The aim is to find, among 13 crystals that contain yttrium, one with an effective hole mass of 0.30 mₑ within 0.03 mₑ. Candidates are calculated one at a time with vdW-DF-cx in SIESTA. The table below lists the band gap for each candidate, taken from earlier calculations.

| candidate | band gap (eV) |
|---|---|
| YScIn2N4 (R3m) | 1.070 |
| YSc6InN8 (Cmmm) | 0.390 |
| LaYAl2S6 (R32) | 1.304 |
| LaYAl2Se6 (R32) | 0.731 |
| Y2ScAlN4 (Cmmm) | 0.366 |
| Cs2Y2Hg2Se3S3 (Cm) | 1.735 |
| Cs2Y2Hg2Se5S (Amm2) | 1.600 |
| YClO (P4/nmm) | 4.973 |
| LaYScAlO6 (R3) | 4.322 |
| Cs2Y2Hg2SeS5 (Amm2) | 1.956 |
| CsYHgSe3 (Cmcm) | 1.539 |
| CsYHgS3 (Cmcm) | 2.116 |
| La3YI4O4 (I4mm) | 3.276 |

Within crystals that contain yttrium, earlier data show that crystals with a larger band gap mostly also have a larger effective hole mass. This is used to direct the search.

1. For the first candidate, Cs2Y2Hg2Se5S, the effective hole mass is found to be 0.47 mₑ.
2. As the value is above the target, YScIn2N4 is tried next, having a smaller band gap (1.070 eV). It yields 0.42 mₑ.
3. The value lies above the target. The next candidate has a smaller band gap: LaYAl2Se6, at 0.731 eV, which gives 0.30 mₑ.

This crystal is the one sought, and the search ends here.